At which biaxial strain in the (100) plane does the density of Al2Ga6P7N (Pm) reach 3.78 g/cm³, within 0.01 g/cm³? I answer this with MACE-MPA-0+D3(BJ) calculations in MACE 0.3.16. I can only run the calculations at -1.6, -0.8, 0, +0.8 and +1.6 %, so the answer must be picked from these settings.

At +0.8 %, the first result is 3.81 g/cm³. The current result is too high. I use the fact that stretching a crystal usually lowers its density to choose the side, and run +1.6 %. The result is 3.78 g/cm³. That is close enough to 3.78 g/cm³, and the search ends.